### Finding the biaxial strain in the (001) plane that gives TiSi2O6 (C222) a chosen mean nearest-neighbour distance

Let us ask at what biaxial strain in the (001) plane the mean nearest-neighbour distance of TiSi2O6 (C222) equals 1.625 Å, allowing a tolerance of 0.001 Å. The answer comes from calculations with rigid-ion Morse, made in LAMMPS 22 Jul 2025. We are restricted to the settings 0, +1, +2 and +3 %, since these are the only ones for which calculations can be run.

The search starts at 0 %, where the calculation gives 1.623 Å.

It helps here to recall that stretching a crystal usually moves its atoms apart. The value obtained so far is too low, so the next run uses +2 %, on the side this indicates, and yields 1.628 Å.

By a linear estimate from the two latest runs the target lies at about +0.8 %, so the next run is made at +1 %, the nearest setting available. It gives 1.625 Å.

That is within the tolerance, and the search stops here.